## Crystals that contain nickel: picking one by its bulk modulus

Out of 15 crystals that contain nickel, we look for one with a bulk modulus of 111.4 GPa, within 4.0 GPa, and compute the bulk modulus one candidate at a time with MACE-MPA-0 in MACE 0.3.16.

The table below collects the volume per atom of each candidate, as earlier calculations give it.

| candidate | volume per atom (Å³) |
|---|---|
| NiCu5Sn2 (Pmm2) | 14.115 |
| BaGaNi2Si (I4mm) | 20.548 |
| Ta2Ni3Ru2Si8 (R3m) | 14.979 |
| Fe2NiCu (P3m1) | 11.848 |
| ThNi2 (P6/mmm) | 18.326 |
| NiPd2RuGe4 (Pm) | 15.466 |
| Zn3Ni3Sn2 (Pmm2) | 14.925 |
| Fe2Co3Ni6Ru (Cm) | 11.371 |
| Fe5CoNiPt (P4/mmm) | 12.378 |
| Ni2Rh (CdI2 type) | 12.282 |
| MnFeNi5Pd (Amm2) | 11.961 |
| Zr3NiSi4 (Pm) | 16.442 |
| GdNi3B (Pm-3m) | 13.165 |
| Al3Ni2Rh (C2/m) | 12.653 |
| Mn2Co4NiPdO8 (C2/m) | 10.930 |

For crystals that contain nickel, earlier results tell us something useful: when the volume per atom is larger, the bulk modulus is mostly lower. So we let the volume per atom steer the search.

We start with MnFeNi5Pd, and its bulk modulus comes out at 190.1 GPa. Since we're above the target, we try Zr3NiSi4, with its larger volume per atom of 16.442 Å³. It gives 125.0 GPa. A straight line through the last two results aims at a volume per atom near 17.378 Å³. So we run ThNi2, whose volume per atom of 18.326 Å³ is the closest left, and get 108.9 GPa. This crystal fits 111.4 GPa, and the search ends here after three runs.